The goal is the isotropic strain that brings the pressure of RhSi (Pnma) to 38 GPa, within 3 GPa. We calculate with PBEsol in the unnamed code. A run is possible at -4.14, -3, -0.29, +0.68 and +4.43 %, and at no setting in between or beyond.

The first run, at -3 %, gives 25 GPa.
The value so far is too low. Since compressing the lattice raises the pressure, the search moves to -4.14 %, which gives 38 GPa.
The target, 38 GPa, is reached within the tolerance, and the search stops.